Target: a density of 11.534 g/cm³ ± 0.400 g/cm³, among 12 crystals of space group F-43m. Each density is calculated individually with PBE in VASP.

Known values of the mean atomic mass for the candidates:

| candidate | mean atomic mass (u) |
|---|---|
| MgAl2N2F2 | 20.6 |
| SrCaHfRuO6 | 50.3 |
| K2ZrZnO4 | 37.3 |
| K2ZrZnSe4 | 68.8 |
| K2ZrZnS4 | 45.4 |
| ZnCo4NiS8 | 44.0 |
| LaNdCrGa6 | 83.7 |
| Sc2ZnN2F2 | 31.6 |
| BaSrDySbO6 | 60.5 |
| InAu2Sn | 156.9 |
| Cd4SiSnO8 | 51.7 |
| ZrHfW4 | 167.5 |

For crystals of space group F-43m, earlier results link a higher mean atomic mass to a higher density in most cases. This trend guides which candidate is tried next.

1. We start with SrCaHfRuO6. Its density comes out as 6.419 g/cm³.
2. The value falls short. LaNdCrGa6, with a higher mean atomic mass of 83.7 u, is tried next and gives 6.892 g/cm³.
3. The result is below the target. We move to a higher mean atomic mass and try InAu2Sn (156.9 u), which gives 11.705 g/cm³.

This crystal matches the target of 11.534 g/cm³, and the search ends after three runs.